## Finding the biaxial strain in its plane that gives BiSbTeSe2 (single layer) its wanted film height

We ask at which biaxial strain in its plane the film height of BiSbTeSe2 (single layer) reaches 7.020 Å, within 0.010 Å, and answer this with calculations using PBE in VASP. We restrict the runs to 0, +1, +2 and +3 %, and no intermediate settings are computed.

A first run at 0 % returns 7.244 Å. With the first run at the edge of the range and its value too high, every remaining candidate lies on one side. The search turns to +2 % and obtains 7.096 Å. A linear estimate places the target at about +3.0 %. Taking the nearest available setting, +3 %, we obtain 7.021 Å. This meets the target of 7.020 Å within the tolerance, so no further runs are needed.

The following table collects each run in turn, from first to last.

| strain (%) | height (Å) |
|---|---|
| 0 | 7.244 |
| 2 | 7.096 |
| 3 | 7.021 |